## Screening crystals that contain arsenic for a given transverse speed of sound

Which of 9 crystals that contain arsenic has a transverse speed of sound of 2.339 km/s, within 0.060 km/s? Candidates are calculated one at a time with MACE-MPA-0 in MACE 0.3.16.

Known values of mean atomic mass for each candidate are given in the table.

\begin{tabular}{lr}
\hline
candidate & mean atomic mass (u) \\
\hline
In4As3N (P-43m) & 87 \\
Ce2AsP (R-3m) & 97 \\
Al2AsPO8 (I-4) & 24 \\
SrAs2O6 (P-31m) & 37 \\
GaIn3As2N2 (P3m1) & 74 \\
ZnRuAs2 (R3m) & 79 \\
AlAs (Pa-3) & 51 \\
Cd4As2Se (P-6m2) & 97 \\
GaIn3SbAs3 (Pmm2) & 95 \\
\hline
\end{tabular}

The choice was guided by earlier results for crystals that contain arsenic, in which a higher mean atomic mass mostly comes with a lower transverse speed of sound.

The first candidate is GaIn3SbAs3, with a transverse speed of sound of 1.982 km/s.

Too low a value calls for a lower mean atomic mass. The next candidate, In4As3N with 87 u, gives 1.783 km/s.

The result for In4As3N moved away from the target, against the rule of thumb. The mean atomic mass therefore does not determine the result alone. Because the result is too low, GaIn3As2N2 is calculated next, as its mean atomic mass of 74 u is lower. It gives 2.303 km/s.

With this result the search is complete: this crystal is the one required.